We are given 11 point defects in crystals that contain sulfur and need one with a change in volume per atom of -1.916 %, to within 0.200 %. Candidates are calculated one by one using PBE+D3(BJ) in GPAW. Here are the candidates together with their distance to the site's neighbours, taken from earlier calculations.

| candidate | crystal structure | defect | mean distance to neighbours (Å) |
|---|---|---|---|
| Ga8Se5S3 | Cm | Cl-doped, cell of 32 atoms | 2.596 |
| NbWSe2S2 | Pmm2 | 12.5% Cl | 2.491 |
| ZrHf3Se3S5 | Pm | P-doped, cell of 24 atoms | 2.542 |
| ZrSnS4 | P3m1 | Ga-doped, cell of 24 atoms | 2.498 |
| PtSnSe2S2 | Pm | P-doped, cell of 24 atoms | 2.517 |
| VWS4 | P-6m2 | As-doped, cell of 24 atoms | 2.503 |
| Mo4Se5S3 | Pm | 10% As | 2.532 |
| In4TeSe2S | P3m1 | Zn-doped, cell of 32 atoms | 2.531 |
| ZrHf2S6 | P-3m1 | Se-doped, cell of 36 atoms | 2.666 |
| ZrHf3SeS7 | Cm | Nb-doped, cell of 24 atoms | 2.501 |
| GaTlSeS | P3m1 | I-doped, cell of 32 atoms | 2.814 |

To guide the choice, we use a trend from earlier results for point defects in crystals that contain sulfur: those with a larger distance to the site's neighbours mostly have a larger change in volume per atom.

1. To start, we take Ga-doped ZrSnS4, which gives -3.177 %.
2. Too low, then. Next is Cl-doped Ga8Se5S3, whose distance to the site's neighbours of 2.596 Å is larger, and it yields 0.974 %.
3. A straight line through the last two results puts the target at a distance to the site's neighbours of about 2.528 Å. Of the remaining candidates, Zn-doped In4TeSe2S (2.531 Å) comes nearest and gives -1.873 %.

Here we have found the crystal in question, and no further run is needed.